Using PBEsol in Quantum ESPRESSO, candidates from 11 films that contain phosphorus are calculated one after the other until one has a surface energy within 0.070 J/m² of 2.443 J/m².

The table below collects the mean nearest-neighbour distance of each candidate, known from previous calculations.

| candidate | crystal structure | film | mean nearest-neighbour distance (Å) |
|---|---|---|---|
| In2PN(11-20) | R3m | 5.7 Å | 2.2155 |
| Al2AsP(11-20) | R3m | 3.9 Å | 2.3276 |
| PtP2(001) | Pa-3 | 5.7 Å | 2.2072 |
| TiWAsP(010) | Imm2 | 6.6 Å | 2.4343 |
| GaIn2AsP2(11-20) | P3m1 | 8.2 Å | 2.4548 |
| AlIn2SbP2(010) | Imm2 | 8.5 Å | 2.5141 |
| In3As2P(11-20) | P3m1 | 8.5 Å | 2.5725 |
| AlGaInP3(010) | Cm | 7.9 Å | 2.3683 |
| CoP(100) | Pnma | 5.0 Å | 2.1646 |
| Cd2PCl(11-20) | P3m1 | 8.6 Å | 2.4891 |
| GaInP2(110) | I-42d | 8.0 Å | 2.3825 |

Within films that contain phosphorus, earlier results mostly pair a larger mean nearest-neighbour distance with a lower surface energy. The selection follows this.

1. For AlIn2SbP2(010), the first candidate, the calculated surface energy is 0.648 J/m².
2. Too low. Next is PtP2(001), which has a smaller mean nearest-neighbour distance (2.2072 Å), giving 1.431 J/m².
3. The result lies below the target, so the search moves to a smaller mean nearest-neighbour distance. CoP(100), at 2.1646 Å, gives 2.456 J/m².

This is the crystal we were looking for, so the search stops here.